Among 12 crystals of four elements, I looked for one with an elastic constant C13 of 45.6 GPa, within 6.0 GPa, calculating one at a time with PBEsol in VASP.

For each candidate, the volume per atom is known from previous calculations:

```
candidate,structure,volume per atom (Å³)
Zr2HfNbN4,P-6m2,11.309
NbVBC,P3m1,10.280
Mn2GaNiN,P4/mmm,10.539
Mg2ZnCdS4,R-3m,17.633
Sc2CuAgO4,P-6m2,13.092
Rb2KVO8,I-42m,15.176
AlB2AsP2,I-4m2,14.984
ScGa2InO6,P3m1,11.568
TlCdSbS,R3m,30.790
CsCdP3O6,R3,17.295
NaLiLu2O4,I-4m2,11.949
NaLaHf2O6,P4/mmm,13.413
```

For crystals of four elements, previous results suggest that the volume per atom and the elastic constant C13 mostly move in opposite directions. Candidates with a larger volume per atom should therefore have a lower elastic constant C13, and I chose on that basis. First up was Zr2HfNbN4, with a result of 162.4 GPa. Too high, so I picked TlCdSbS, whose volume per atom of 30.790 Å³ is larger. Its result was 28.5 GPa. That is too low, so the next candidate needed a smaller volume per atom: Mg2ZnCdS4, with 17.633 Å³. It gave 52.5 GPa. The search has come to an end without a match. Going by the results so far and the rule that guided the search, the crystal we want should have a volume per atom between 17.633 Å³ and 30.790 Å³, but none of the untried candidates falls in that range. The closest I got was Mg2ZnCdS4, at 52.5 GPa.